From a set of 8 sheets that contain oxygen, a crystal with an electron affinity of 2.9 eV (tolerance 0.1 eV) is sought. The calculations are carried out with LDA in GPAW, for one candidate at a time. Relaxation of the crystal structures had been carried out beforehand with r2SCAN+rVV10. Previous calculations give the following values of the band gap for the candidates.

| candidate | form | band gap (eV) |
|---|---|---|
| CdH2O2 | 2 layers | 1.894 |
| PbO | 2 layers | 2.323 |
| B2O3 | 4 layers | 4.469 |
| SnO | single layer | 2.523 |
| GeO | single layer | 2.010 |
| SnPHO3 | single layer | 4.015 |
| HfSnO3 | single layer | 3.414 |
| MoO3 | 2 layers | 1.773 |

Earlier results for sheets that contain oxygen show that those with a larger band gap mostly have a smaller electron affinity. This trend guides the choice of the next candidate. For the first candidate, MoO3, the calculation yields 7.0 eV. That is too high, so the next candidate has a larger band gap: B2O3, at 4.469 eV. It gives 3.0 eV. This crystal therefore meets the target of 2.9 eV within the tolerance and is the one sought.